The aim is to find, among 10 crystals of space group Cmcm that contain oxygen, one whose band gap equals 4.40 eV within 0.20 eV. Candidates are calculated one at a time with PBE, using GPAW 26.7.0. Earlier calculations give the formation energy for every candidate, as listed in the following table.

| candidate | formation energy (eV/atom) |
|---|---|
| CdSeO4 | -0.830 |
| SrBiBrO2 | -1.969 |
| HfPbO3 | -2.496 |
| FeAsO4 | -1.105 |
| SrCuO2 | -1.686 |
| CeNO4 | -1.581 |
| MgHfO3 | -2.981 |
| Y2ZrO5 | -3.550 |
| CaCuSeO | -1.301 |
| SrHfO3 | -3.322 |

The choice of candidates follows a trend from earlier results for crystals of space group Cmcm that contain oxygen: a higher formation energy mostly comes with a smaller band gap. For MgHfO3, the first candidate, the band gap comes out as 3.07 eV. Being below the target, the result calls for a lower formation energy. The next candidate, Y2ZrO5 at -3.550 eV/atom, gives 4.39 eV. It is the crystal that was looked for, and the search ends here.